Goal: the pressure at which the Drude plasma energy of AlNi3 (Cu3Au type) reaches 4.45 eV, within 0.01 eV. Calculations with PBEsol in VASP 6.6.1 answer this. At present, runs can be done only at 0, 4, 8, 12 and 16 GPa.

Starting at 0 GPa gives 4.39 eV.

Since the first run, at an extreme setting, came out too low, settings on only one side are left. Next: 8 GPa, giving 4.50 eV.

A straight line through the last two results meets the target at about 4.4 GPa, so we run at the nearest available setting, 4 GPa, and get 4.45 eV.

That lies within tolerance of the target of 4.45 eV. The search ends after three runs.